## Finding the strain along [001] under uniaxial stress that gives Hf2GeN4 (I-42d) a target band gap

Using PBEsol as run in the unnamed plane-wave code, calculations are performed for Hf2GeN4 (I-42d) at several values of the strain along [001] under uniaxial stress until its band gap lies within 0.008 eV of 1.450 eV. Only the settings -2.4, -1.2, 0, +1.2 and +2.4 % are available for the runs.

Starting at +2.4 %, the calculation returns 1.602 eV. With the first run at an extreme setting and its value too high, all remaining choices lay on one side. Of these, 0 % was taken next. Its result was 1.531 eV. A straight line through the last two results reaches the target at about -2.7 %. The nearest available setting is -2.4 %, which gives 1.451 eV. This result lies close enough to the target, so no further runs are needed.